We sought the pressure at which the lattice parameter a of RuWCN (P-6m2) reaches 2.8554 Å, within 0.0020 Å, using PBEsol calculations in VASP 6.6.1. Runs can be performed at 0, 3, 6, 9 and 12 GPa, and at no other setting.

At 0 GPa, the first calculation gave 2.8739 Å. So far the result is too high. It is known that pressure usually shortens the lattice parameters. The search therefore moves to 3 GPa. There the value is 2.8649 Å. From the last two runs, a linear estimate puts the target at about 6.2 GPa. The run at the nearest setting, 6 GPa, yielded 2.8563 Å. This lies within the tolerance of the target value. No further runs are needed.

All runs are collected in the following table in chronological order.

| pressure (GPa) | a (Å) |
|---|---|
| 0 | 2.8739 |
| 3 | 2.8649 |
| 6 | 2.8563 |